# Which of the crystals that contain cobalt has the wanted Debye temperature

The question is which of 12 crystals that contain cobalt has a Debye temperature of 578.8 K, within 10.0 K. The Debye temperature is calculated with PBE in CP2K 2026.2, one candidate at a time.

For each candidate the volume per atom is already known from earlier calculations, and these values are collected in the following table.

| candidate | structure | volume per atom (Å³) |
|---|---|---|
| Co3IrSi4 | R3 | 11.6 |
| Co2P | antifluorite | 11.4 |
| Co2NCl | P-4m2 | 12.9 |
| HfTiCo4Ge4 | Cmmm | 14.4 |
| TaCo2Mo | Cmmm | 13.5 |
| MnAlCoSi | F-43m | 11.1 |
| TaMnAlCo | F-43m | 13.1 |
| ZrCoAs | half-Heusler | 16.7 |
| AlGaCo | half-Heusler | 15.2 |
| Al2CoCu | Heusler | 12.4 |
| CoNi2Ge6 | I4/mmm | 15.9 |
| Al2CoRu | Heusler | 12.7 |

For crystals that contain cobalt, earlier calculations indicate that where the volume per atom is larger, the Debye temperature is mostly lower. This trend steers the search.

1. First to be calculated is MnAlCoSi, which comes out at 641.4 K.
2. The value is too high, which points to a larger volume per atom. The next choice, Al2CoCu at 12.4 Å³, yields 472.0 K.
3. By a linear estimate from the last two results, the target corresponds to a volume per atom near 11.6 Å³. The closest remaining candidate is Co3IrSi4 (11.6 Å³), which yields 493.7 K.
4. As the result is too low, the search moves to a smaller volume per atom and takes Co2P (11.4 Å³), which comes out at 578.4 K.

With this the result falls inside the tolerance, which identifies the crystal that was looked for.